# Screening crystals of space group Pmmm by maximum zone-centre phonon frequency without LO shift

Find one of 15 crystals of space group Pmmm whose maximum zone-centre phonon frequency without LO shift is 887.8 cm⁻¹, within 30.0 cm⁻¹. You compute the candidates one after another using PET-MAD-S 1.6 in UPET 0.3.1.

Previous calculations supply the volume per atom of all candidates, listed below.

\begin{tabular}{lr}
\hline
candidate & volume per atom (Å³) \\
\hline
ZrTi7Si8 & 14.98 \\
RbPbIBrCl & 42.39 \\
Y3ScGa2N6 & 12.76 \\
MgAl3B8 & 8.55 \\
Zr2TiNbSi4 & 16.69 \\
Ta3MoC4 & 10.90 \\
Ti3NbSi2Ge2 & 15.44 \\
Hg3SnTe2Se2 & 26.95 \\
TiVSi2 & 13.58 \\
Zr3GeO8 & 12.04 \\
CsGeI2Br & 39.28 \\
Ti3NbSi4 & 14.80 \\
Cs2Pb2Br3Cl3 & 39.19 \\
Ta3AgPtW3 & 16.57 \\
CsCdIF2 & 26.57 \\
\hline
\end{tabular}

Among crystals of space group Pmmm, those with a larger volume per atom mostly have a lower maximum zone-centre phonon frequency without LO shift in earlier results, and this guides our choice. The first candidate is Zr2TiNbSi4, and its maximum zone-centre phonon frequency without LO shift comes out as 363.5 cm⁻¹. To raise the value, you take MgAl3B8, with a smaller volume per atom (8.55 Å³), and obtain 885.9 cm⁻¹. The value is close enough to 887.8 cm⁻¹, so this crystal is the answer.